Goal: find the share of O replaced by S at which ZrHfO4 (Cmmm) has a formation energy of −2.332 eV/atom, within 0.100 eV/atom. We use SevenNet-0 calculations in SevenNet. The data set covers 0, 25, 50, 75 and 100 % and no other settings.

First run: at 25 %, −2.861 eV/atom. The result is below the target. A second run at 50 % shows the direction. It gives −2.375 eV/atom. This is within the tolerance. The search ends here.